The question is at which biaxial strain in the (001) plane the volume per atom of ScGeSbTe4 (I-4m2) reaches 31.0 Å³, within 0.1 Å³. I answered it with calculations using PBE in VASP 6.6.1. Keep in mind that calculations could only be done for -1.5, -0.75, 0, +0.75 and +1.5 %.

At +1.5 %, the first calculation comes out at 31.9 Å³.

The value so far is too high. Since stretching a crystal usually gives it more volume, the next setting to try is 0 %, which gave 31.0 Å³. That is within tolerance of the target, so the search stops here.